**Finding the share of Pb replaced by Re that gives PbTe (rock salt) a chosen lattice parameter a**

At which share of Pb replaced by Re does the lattice parameter a of PbTe (rock salt) reach 6.4991 Å, within 0.0020 Å? This section answers the question with r2SCAN calculations in the unnamed code. You may choose only among 0, 3.7, 6.25 and 12.5 %, since no other settings can be run.

At 0 %, the first run gives a value of 6.5343 Å.

The first run used a setting at one end of the range, and its value came out too high. Only settings on one side remain, so the next run uses 3.7 %. It gives 6.4996 Å.

That is close enough to 6.4991 Å, and no further runs are needed.